## Si2GeO6 (C2): the strain along [001] under uniaxial stress required for a given uniaxial stress

The strain along [001] under uniaxial stress at which the uniaxial stress of Si2GeO6 (C2) reaches 0.7 GPa, within 0.1 GPa, was determined by calculations with PBE in CP2K. Calculations are restricted to the settings -1.5, -0.75, +0.75 and +1.5 %, and no others can be run.

At -0.75 %, the first run gave -0.6 GPa.

So far the value is too low. The next setting, +0.75 %, was picked on the side indicated by the fact that more stretching needs more tensile stress, and it gave 0.7 GPa. This lies within the tolerance, and the search was stopped after two runs.